**Pressure as a means of setting the density of Si3GeO8 (Immm)**

The question taken up next concerns Si3GeO8 (Immm): which pressure gives it a density of 4.856 g/cm³, to within 0.007 g/cm³? It is settled by calculations with PBEsol in the unnamed code. Calculations are available at 0, 2, 4, 6 and 8 GPa and at no other settings.

Starting at 8 GPa gives a value of 4.920 g/cm³. With the current result too high, the next step follows from the fact that pressure raises the density. That step is 6 GPa, and its value is 4.888 g/cm³. A linear estimate from the last two results puts the target near 4.0 GPa. The closest setting that can be used is 4 GPa, where the result is 4.855 g/cm³. The target of 4.856 g/cm³ is thereby met within the tolerance, after three runs in all.